The aim here is to find the pressure at which Hf2Ti2VN5 (I4/mmm) has a density of 9.1 g/cm³ to within 0.1 g/cm³. We address this with PET-OMat-S in UPET. Runs are available at 0, 4, 8 and 16 GPa and at no other settings.

Beginning at 8 GPa, we find 9.4 g/cm³. The value so far is too high. Since pressure raises the density, the next run moved to 0 GPa, which gave 9.1 g/cm³. This is close enough to 9.1 g/cm³ to satisfy the tolerance, and the search stops at this point.